For Co2Ni2Pt (R-3m), we search for the biaxial strain in the (0001) plane that gives a volume per atom of 11.778 Å³ within 0.020 Å³. The runs use PBEsol in VASP. Calculations are available only at -0.8, 0, +0.8 and +1.6 %.

The search begins at +1.6 %, with a result of 11.910 Å³.

The current result is too high. It is known that stretching a crystal usually gives it more volume. The search therefore moves to +0.8 %, which gives 11.780 Å³.

This value is close enough to 11.778 Å³. The search is complete after two runs.